The aim of this search is to find the biaxial strain in its plane at which the band gap of GeSe (single layer) reaches 0.986 eV, within 0.010 eV. Each run is a PBE calculation in FLEUR. Before these calculations, the structures had been relaxed with a different method, PBEsol. Only the settings 0, +0.8, +1.6 and +3.2 % can be computed.

Starting at 0 %, the calculation returns 0.917 eV. The first run used the setting at one end of the available range, and its result was too low. Only settings on one side of it remain, so the next run uses +0.8 %, which gives 0.986 eV. This value matches 0.986 eV within the tolerance, which ends the search.